The question here is at which biaxial strain in the (001) plane the in-plane stress of InCuGeSe4 (I-4) reaches 0.69 GPa, within 0.07 GPa. I answered it with r2SCAN calculations in GPAW 26.7.0. Keep in mind that we can run it at -2, -1, +1 and +2 %, and at no other setting.

Starting at -1 %, the result was -0.40 GPa. Up to now the value is too low. It is known that more stretching needs more tensile stress. Following that, the search moves on to +2 %, where the result is 0.69 GPa. With 0.69 GPa at +2 %, the target is met. In all, this took two runs.